# Search over biaxial strain in the (0001) plane for a given volume per atom of GeSn4Te2S3 (R3m)

The question addressed here is at which biaxial strain in the (0001) plane the volume per atom of GeSn4Te2S3 (R3m) comes to 27.255 Å³, allowing a deviation of 0.020 Å³. Calculations with PBE, run in the unnamed plane-wave code, are used to answer it. The settings available for runs are -1, -0.5, 0, +0.5 and +1 %, and each run uses exactly one of them.

At -1 %, the starting point, the calculation yields 26.970 Å³. The value so far was too low, and since stretching a crystal usually gives it more volume, the search moved to -0.5 %, which gave 27.064 Å³. A straight line through the last two runs reaches the target at about +0.52 %. The nearest available setting is +0.5 %, and the run there gives 27.259 Å³. With this the search was complete, since the result is within the tolerance.